### Target Young's modulus within a set of crystals of space group R3m

Goal: find which of 11 crystals of space group R3m has a Young's modulus of 64.6 GPa, within 2.0 GPa. Candidates are calculated one at a time with PBE in VASP.

Earlier calculations have already provided the mean nearest-neighbour distance of every candidate:

| candidate | mean nearest-neighbour distance (Å) |
|---|---|
| ScAgS2 | 2.519 |
| NbCu3SeS3 | 2.348 |
| VCu3SeS3 | 2.265 |
| Al4SbAs2P | 2.474 |
| AgSbS2 | 2.582 |
| TiMoN | 2.088 |
| AlCuSeS | 2.285 |
| SnPbTeS | 3.021 |
| Al2In3SbAs4 | 2.602 |
| TaCu3SeS3 | 2.349 |
| GeS | 2.554 |

In earlier results for crystals of space group R3m, the Young's modulus is mostly lower where the mean nearest-neighbour distance is larger. This is used to pick candidates.

The first calculation, for Al4SbAs2P, gives 94.4 GPa. This is too high, so next is a crystal with a larger mean nearest-neighbour distance: Al2In3SbAs4, with 2.602 Å. It gives 47.8 GPa. A linear estimate from the last two results places the target near a mean nearest-neighbour distance of 2.556 Å. The closest remaining candidate is GeS, at 2.554 Å, which gives 64.0 GPa. This crystal fits the target within tolerance, so the search stops here.